Search over biaxial strain in the (001) plane for MgZnW2O8 (P2). Target effective hole mass: 2.423 mₑ within 0.010 mₑ. Each run is a PBE calculation in VASP 6.6.1. Calculations can be done for 0, +1, +2 and +3 % and for no other settings.

The search starts at 0 %, which gives 2.394 mₑ. An extreme setting was used for the first run. The value it gave was too low. The search can only move one way from there. +2 % came next. It gave 2.593 mₑ. The target lies between the results at 0 % and +2 %. The next run is at +1 %, between the two. It gives 2.454 mₑ. The target 2.423 mₑ lies between the results for 0 % and +1 %. These two are neighbours among the available settings. Both results are outside the tolerance. The closest is 0 %, at 2.394 mₑ. Linear interpolation puts the target at about +0.5 %.